At what pressure does MoC (WC type) reach a lattice parameter c of 2.789 Å, within 0.001 Å? I worked it out with PBEsol calculations in ABINIT 10.8.3. I can only run the calculations at 0, 2.5, 5 and 10 GPa, so the answer has to come from one of those settings.

I started at 0 GPa and got 2.808 Å. The current value is too high. I went to 5 GPa because pressure usually shortens the lattice parameters, and that run returned 2.798 Å.

The straight line through the last two results hits the target around 9.5 GPa. The closest setting is 10 GPa, and that gives 2.789 Å. This is close enough to 2.789 Å, so no further runs were needed.